Matching a target elastic constant C11 among crystals that contain gallium

The task is to find, among 14 crystals that contain gallium, one with an elastic constant C11 of 114.5 GPa ± 9.0 GPa. Candidates are calculated one by one with PET-OMAD-S in UPET.

Earlier calculations provide the formation energy of every candidate. The table shows them.

| candidate | formation energy (eV/atom) |
|---|---|
| GaInSbP3 (P3m1) | 0.052 |
| GaIn6Sb7 (R3m) | -0.073 |
| Y2Al2GaN5 (R3m) | -1.120 |
| Ga2AsP (P3m1) | -0.344 |
| AlGa2In2P5 (R3m) | -0.325 |
| Ga4SbAs2P (R3m) | -0.251 |
| AgGaS2 (I-42d) | -0.525 |
| ScAlGa4N6 (P3m1) | -0.915 |
| ScAl3Ga2N6 (P3m1) | -1.204 |
| GaAgPtRu (F-43m) | -0.001 |
| Ti3V3GaGe (R3) | -0.319 |
| Al3Ga3Sb5As (P3m1) | -0.138 |
| Ga7Sb6As (R3m) | -0.139 |
| Ga4SbPN2 (I-42m) | -0.073 |

For crystals that contain gallium, earlier results link formation energy and elastic constant C11. A higher formation energy usually comes with a lower elastic constant C11. The next candidate is chosen on this basis.

First comes GaInSbP3, with an elastic constant C11 of 88.2 GPa.

The value is too low. So the next pick is GaIn6Sb7, whose formation energy is lower, at -0.073 eV/atom. It gives 75.3 GPa.

GaIn6Sb7 moved the result the wrong way despite its formation energy. The formation energy does not decide everything. The search continues. The next candidate, Ga4SbAs2P, has a lower formation energy (-0.251 eV/atom), as the last result was too low. It gives 112.8 GPa.

This is the crystal sought. The search took three runs.